### The share of Ga replaced by Al at which Ga3InAs3N (Pmm2) has the wanted lattice parameter b

The question is which share of Ga replaced by Al gives Ga3InAs3N (Pmm2) a lattice parameter b of 7.704 Å, to within 0.001 Å. I answered it with PET-OMAD-S calculations in UPET 0.3.1. Runs are only available at 0, 16.7, 50, 83.3 and 100 %.

Starting at 83.3 %: 7.707 Å. Too high. With one point the direction is unclear, so a second run at 50 % gives 7.714 Å.

A straight line through the last two runs reaches the target at about 98 %. The nearest available setting is 100 %, which gives 7.704 Å. That meets the target of 7.704 Å within the tolerance, so no further runs are needed.